Out of 14 crystals of space group Pm, I want one whose maximum zone-centre phonon frequency without LO shift comes to 537.5 cm⁻¹ within 30.0 cm⁻¹. The calculations use PET-MAD-S 1.6 in UPET, and I do them for one candidate at a time. From earlier calculations I already have the volume per atom of every candidate. They are listed here.

<table>
<tr><th>candidate</th><th>volume per atom (Å³)</th></tr>
<tr><td>HfTi2TaSi8</td><td>14.731</td></tr>
<tr><td>Ti2PtIrSi4</td><td>14.549</td></tr>
<tr><td>Si2GeSn</td><td>24.223</td></tr>
<tr><td>Hf3Ti5Si8</td><td>15.657</td></tr>
<tr><td>Ta3VO10</td><td>13.257</td></tr>
<tr><td>CsRbGe2Cl6</td><td>32.997</td></tr>
<tr><td>MgCd3SeS3</td><td>25.483</td></tr>
<tr><td>Al5Ga2InAs6N2</td><td>19.626</td></tr>
<tr><td>InBSbAs</td><td>22.857</td></tr>
<tr><td>Ga2In2Sb3As</td><td>30.284</td></tr>
<tr><td>AlIn2AsN4</td><td>13.984</td></tr>
<tr><td>TaNbAs2O10</td><td>12.424</td></tr>
<tr><td>Zr3Nb5Si8</td><td>16.053</td></tr>
<tr><td>Si3GeSn2P8</td><td>22.732</td></tr>
</table>

Earlier results for crystals of space group Pm show that those with a larger volume per atom mostly have a lower maximum zone-centre phonon frequency without LO shift. This relation guides the choice among the candidates. I began with TaNbAs2O10. Its maximum zone-centre phonon frequency without LO shift comes out as 944.3 cm⁻¹. The value lies above the target, which points to a larger volume per atom. The next candidate is Si2GeSn, with 24.223 Å³, and it yields 456.7 cm⁻¹. A linear estimate from the last two results points to a volume per atom near 22.268 Å³. The closest remaining crystal is Si3GeSn2P8, at 22.732 Å³, which gives 530.8 cm⁻¹. That is within tolerance of the target, so this is the crystal the search was for.